Tuning the volume per atom of SrCaTiPbO6 (I-4) by biaxial strain in the (001) plane

The task is to find the biaxial strain in the (001) plane that brings the volume per atom of SrCaTiPbO6 (I-4) to 12.632 Å³ within 0.020 Å³. To this end, calculations were performed with PBEsol in the unnamed plane-wave code. Calculations can be carried out only at the following settings: -2.25, -1.5, -0.75 and 0 %.

The initial run was made at 0 % and produced 12.757 Å³. Because stretching a crystal usually gives it more volume, a value that is too high indicates which side of the range to pursue. The run at -1.5 % was chosen on that basis and yields 12.508 Å³.

A linear estimate from the last two results places the target at about -0.75 %. The run was made at -0.75 %, the closest setting available, and yielded 12.631 Å³. The search is therefore complete, having required three runs in total.